Here is a search problem. For CdS (zinc blende), at which volume per atom does the pressure come to −0.3 GPa within 0.2 GPa? The runs use RPBE in VASP. For this exercise, a calculation can be done at 23.319, 24.311, 24.808, 25.489, 25.8, 26.296, 26.817, 27.097, 27.388, 28.529, 29.099 and 30.241 Å³, but not in between or beyond these values.

We start at 26.817 Å³. The result is 0.8 GPa. The current value is too high, and a smaller volume means a higher pressure. Both together point to 27.097 Å³ as the next setting. Running it gives 0.2 GPa.

Using a linear estimate through the last two points gives about 27.33 Å³. The nearest setting is 27.388 Å³, and there the value is −0.3 GPa. The result falls within the tolerance, so the search is finished after three runs.